Matching a target maximum zone-centre phonon frequency without LO shift among crystals of three elements

Among 11 crystals of three elements, a crystal with a maximum zone-centre phonon frequency without LO shift of 131 cm⁻¹, within 30 cm⁻¹, was sought. Candidates were calculated one after another with MACE-MPA-0 in MACE. Before the search, the mean nearest-neighbour distance of each candidate was known from earlier calculations. The values were these.

```json
[
  {"candidate": "ZrSnC2", "structure": "P-4m2", "mean nearest-neighbour distance (Å)": 2.191},
  {"candidate": "Ca2MgO3", "structure": "P-3m1", "mean nearest-neighbour distance (Å)": 2.305},
  {"candidate": "NaReO4", "structure": "I4_1/amd", "mean nearest-neighbour distance (Å)": 1.860},
  {"candidate": "MnCoPd2", "structure": "Cm", "mean nearest-neighbour distance (Å)": 2.635},
  {"candidate": "ErNbO4", "structure": "Cmmm", "mean nearest-neighbour distance (Å)": 2.047},
  {"candidate": "HgSn3Se4", "structure": "R-3m", "mean nearest-neighbour distance (Å)": 2.959},
  {"candidate": "GaIn3As4", "structure": "R3m", "mean nearest-neighbour distance (Å)": 2.611},
  {"candidate": "AlFeMo", "structure": "I4mm", "mean nearest-neighbour distance (Å)": 2.499},
  {"candidate": "Si3Ge3N8", "structure": "Cc", "mean nearest-neighbour distance (Å)": 1.765},
  {"candidate": "ZrMnO3", "structure": "R3c", "mean nearest-neighbour distance (Å)": 2.096},
  {"candidate": "Pd4SiGe3", "structure": "I4mm", "mean nearest-neighbour distance (Å)": 2.539}
]
```

In earlier results for crystals of three elements, those with a larger mean nearest-neighbour distance had mostly shown a lower maximum zone-centre phonon frequency without LO shift. The candidates were selected on this basis.

Calculation began with Pd4SiGe3, whose maximum zone-centre phonon frequency without LO shift came out at 285 cm⁻¹.

A result that high called for a larger mean nearest-neighbour distance. The next candidate, MnCoPd2, with a mean nearest-neighbour distance of 2.635 Å, gave 197 cm⁻¹.

This was too high, so a crystal with a larger mean nearest-neighbour distance came next: HgSn3Se4, with 2.959 Å. It gave 143 cm⁻¹.

With this result, the crystal that had been sought was found after three runs.